### A screen of crystals of space group P-4m2 for a given minimum optical phonon frequency

This record asks which of 15 crystals of space group P-4m2 has a minimum optical phonon frequency of 137 cm⁻¹, to within 6 cm⁻¹. The minimum optical phonon frequency is calculated for one candidate at a time with PET-OMat-S in UPET.

The table below lists the bulk modulus of each candidate, taken from earlier calculations.

| candidate | bulk modulus (GPa) |
|---|---|
| PtSnS4 | 44.28 |
| RbScCuN2 | 52.51 |
| V3Ga2Ni3N2 | 189.16 |
| Si2GeC | 113.75 |
| ZnHgSe2 | 47.73 |
| MnFeNi3Pd3 | 161.01 |
| Al3CuAs2Te2 | 58.41 |
| La2AgAuSb4 | 60.22 |
| Li2FeCoP2 | 81.72 |
| Sc2Fe3Ru3C2 | 166.55 |
| TaSiC2 | 188.59 |
| Mg3CdO4 | 107.58 |
| ZrNbO4 | 163.05 |
| MnAl2FeSn2 | 77.99 |
| ScTaFe3Pt3 | 118.34 |

The choice was guided by earlier results for crystals of space group P-4m2: where the bulk modulus is higher, the minimum optical phonon frequency is mostly higher as well.

The first candidate is La2AgAuSb4, with a minimum optical phonon frequency of 41 cm⁻¹.

As the result falls short of the target, the next candidate has a higher bulk modulus. MnFeNi3Pd3 (161.01 GPa) yields 108 cm⁻¹.

To bring the value up, a candidate with a higher bulk modulus is needed. TaSiC2, whose bulk modulus is 188.59 GPa, gives 202 cm⁻¹.

Draw a straight line through the last two results. It reaches the target near a bulk modulus of 169.52 GPa. The closest remaining candidate is Sc2Fe3Ru3C2 (166.55 GPa), and it gives 116 cm⁻¹.

The search was closed at this point. Its rule, together with the values found so far, narrows the bulk modulus of the crystal sought to between 166.55 GPa and 188.59 GPa. None of the candidates still untried lies within that range, and the closest result remains Sc2Fe3Ru3C2's, at 116 cm⁻¹.